**Determination of the strain along [110] under uniaxial stress required for a given density of RbBiO3 (cubic perovskite)**

Calculations with PBEsol, carried out in VASP, are used to find the strain along [110] under uniaxial stress at which RbBiO3 (cubic perovskite) has a density of 7.401 g/cm³, to within 0.004 g/cm³. At settings other than -2.4, -1.6, -0.8 and 0 %, no runs could be done.

At -2.4 %, the first calculation yields 7.458 g/cm³. It is known that stretching a crystal usually lowers its density. With the current value too high, the search therefore moves to -0.8 %, where the result is 7.399 g/cm³. This lies within the tolerance, and the search ends after two runs. Interpolation between the runs places a value of exactly 7.401 g/cm³ at about -0.854 %.